### Locating a crystal with a specified ionisation energy among films with (100) faces

Among 12 films with (100) faces, we look for one whose ionisation energy lies within 0.100 eV of 5.132 eV. The calculations use VASP at the LDA level, one candidate at a time. The band gap of each candidate is known from earlier calculations and is listed below.

| candidate | crystal structure | film | band gap (eV) |
|---|---|---|---|
| HfTiO4(100) | P-42_1m | 7.0 Å | 2.6 |
| MgGeN2(100) | Pna2_1 | 5.5 Å | 1.5 |
| GaIn2P3(100) | Imm2 | 6.0 Å | 0.4 |
| BaBiClO2(100) | Cmcm | 5.8 Å | 2.5 |
| ZrO2(100) | P4_2/nmc | 3.6 Å | 3.6 |
| Zn3SeS2(100) | Imm2 | 5.7 Å | 2.0 |
| Li2LuCl5(100) | I4/m | 4.0 Å | 1.9 |
| Ag2HgSiTe4(100) | I-42m | 15.5 Å | 0.7 |
| SiGe2(100) | Pmn2_1 | 3.9 Å, H-capped | 2.0 |
| ScInN2(100) | C2/m | 20.4 Å | 1.6 |
| Bi2TeO2(100) | I4/mmm | 7.9 Å | 0.5 |
| TiSnO4(100) | I-4m2 | 3.8 Å | 2.9 |

The choice of candidate is guided by earlier results for films with (100) faces: in these, the band gap and ionisation energy mostly rise together, so a larger band gap points to a higher ionisation energy.

1. The calculation for BaBiClO2(100), the first candidate, yields an ionisation energy of 6.462 eV.
2. As the value exceeds the target, a crystal with a smaller band gap is chosen next. This is MgGeN2(100), at 1.5 eV, and the result is 5.186 eV.

This is the crystal the search was looking for, so it ends here.